At which strain along [0001] under uniaxial stress does the Fermi velocity of ScNbCS (R3m) come to 3.254 ×10⁵ m/s, within 0.010 ×10⁵ m/s? This was determined from PBE calculations in VASP. Prior to these calculations, all structures were relaxed with r2SCAN. Within this study, runs can be made at -2.4, -1.6, -0.8 and 0 % and at no other setting.

A first calculation at 0 % results in 3.097 ×10⁵ m/s.

-0.8 % was tried next, because the first run, made at the end of the range of settings, gave a value that was too low and left candidates on one side only. It gave 3.179 ×10⁵ m/s.

A straight line through the last two runs reaches the target at about -1.53 %. The nearest available setting, -1.6 %, gives 3.260 ×10⁵ m/s.

This lies within the tolerance, and the search for 3.254 ×10⁵ m/s ended after three runs.

In the following table, the runs are collected in the order in which they were carried out.

<table>
<tr><th>strain (%)</th><th>mean Fermi velocity (×10⁵ m/s)</th></tr>
<tr><td>0</td><td>3.097</td></tr>
<tr><td>-0.8</td><td>3.179</td></tr>
<tr><td>-1.6</td><td>3.260</td></tr>
</table>